Search over number of layers for a target electron affinity in SnO (P4/nmm)

The question addressed here is what number of layers gives SnO (P4/nmm) an electron affinity of 3.943 eV, within 0.080 eV. It is answered by a sequence of PBE+D3(BJ) calculations in the unnamed code. Calculations are available only at the following settings: 1, 2, 3 and 5 layers.

A first calculation at 1 layer returns 2.357 eV. At the extreme setting used first, the value was too low. This leaves only the settings on one side to be tried. The run at 3 layers gives 3.780 eV. Although the last step brought the value closer to the target, it was insufficient, and a run at 5 layers, further along, follows. It yields 3.981 eV. This lies within the tolerance around the target of 3.943 eV, and the search ends after three runs.